# Screening crystals of 5 elements for a target formation energy

Goal: find a crystal among 10 crystals of 5 elements with a formation energy of -0.76 eV/atom ± 0.08 eV/atom. Each candidate gets its own r2SCAN run in VASP. From earlier calculations, the volume per atom of each candidate is already known:

| candidate | volume per atom (Å³) |
|---|---|
| HfIn4Si2GeO14 (Cm) | 12.983 |
| Cs2K3LiTeO2 (P-4m2) | 32.815 |
| CdCu4HgSi2O8 (Pm) | 11.964 |
| MgZn3Si2Ge2O12 (P1) | 11.206 |
| Al2In4B2Sb3As5 (C2) | 25.038 |
| In8CdHgSb8Se2 (Cm) | 34.219 |
| ZrHfTaNb2N5 (Imm2) | 11.152 |
| AlGaIn3As4P (Cm) | 25.500 |
| ZrHfTi2Si4Ge4 (C222) | 16.041 |
| Al7InSb3As2P3 (Pm) | 24.856 |

Among crystals of 5 elements, a larger volume per atom has mostly gone with a higher formation energy in earlier results, so the search uses that as a guide.

1. First candidate: HfIn4Si2GeO14. Its formation energy comes out at -2.42 eV/atom.
2. Too low. Going to a larger volume per atom, I picked Cs2K3LiTeO2 (32.815 Å³), which gives -1.27 eV/atom.
3. That's too low, so next is a crystal with a larger volume per atom: In8CdHgSb8Se2, at 34.219 Å³. It gives -0.28 eV/atom.

Nothing found after three runs. The goal was -0.76 eV/atom, and the results point to a volume per atom somewhere between 32.815 Å³ and 34.219 Å³. No candidate left to try sits in that range. The nearest value came from In8CdHgSb8Se2, with -0.28 eV/atom.